## Searching crystals of space group Cm for a target minimum direct gap

The aim was to find, among 12 crystals of space group Cm, a crystal with a minimum direct gap of 0.485 eV within 0.040 eV. Calculations used r2SCAN+rVV10 in the unnamed code, one candidate after another.

The table below lists the mean nearest-neighbour distance of each candidate from earlier calculations.

| candidate | mean nearest-neighbour distance (Å) |
|---|---|
| BiSb3Te2Se4 | 2.8888 |
| LaScTa2S8 | 2.4069 |
| W4Te5S3 | 2.5350 |
| ZrTiSnSe6 | 2.6079 |
| W2Mo2TeSe7 | 2.5420 |
| Ge7SnS8 | 2.4345 |
| Y2HfSiO7 | 1.8473 |
| Bi3SbTe5Se | 2.9859 |
| Ta2PdP3F3 | 2.2001 |
| W3Te5S | 2.5819 |
| W2Mo2Te5Se2S | 2.5814 |
| BiSb5Te6Se3 | 2.9855 |

For crystals of space group Cm, earlier results show that the minimum direct gap is mostly smaller where the mean nearest-neighbour distance is larger. The search made use of this.

The first candidate is W2Mo2Te5Se2S. Its minimum direct gap is 1.034 eV.

The result exceeds the target. ZrTiSnSe6, with its larger mean nearest-neighbour distance of 2.6079 Å, gives 0.684 eV.

The value is too high. The next candidate, BiSb3Te2Se4, has a larger mean nearest-neighbour distance of 2.8888 Å and gives 0.491 eV.

This crystal meets the target of 0.485 eV, and the search ends.